### Selection of crystals of space group P4/nmm that contain selenium by elastic constant C11

Which of 8 crystals of space group P4/nmm that contain selenium has an elastic constant C11 of 171.60 GPa, to within 7.00 GPa? To answer this, the elastic constant C11 is calculated for individual candidates in turn, using PBEsol in VASP. For each candidate, the volume per atom is already known from previous calculations and is listed below.

| candidate | volume per atom (Å³) |
|---|---|
| HfSnSe | 21.0 |
| MoSeO | 14.9 |
| ZrSiSe | 18.0 |
| HfSiSe | 17.5 |
| WSe3 | 33.4 |
| KNaSe | 31.0 |
| TiSiSe | 15.7 |
| HfGeSe | 18.3 |

For crystals of space group P4/nmm that contain selenium, earlier results indicate that the elastic constant C11 is mostly lower where the volume per atom is larger. This trend is used to select the next candidate.

1. The search begins with HfSiSe. Its elastic constant C11 is calculated as 243.23 GPa.
2. Since the result exceeds the target, the next candidate should have a larger volume per atom. This is HfSnSe (21.0 Å³), which gives 173.00 GPa.

The crystal sought has thus been found after two runs.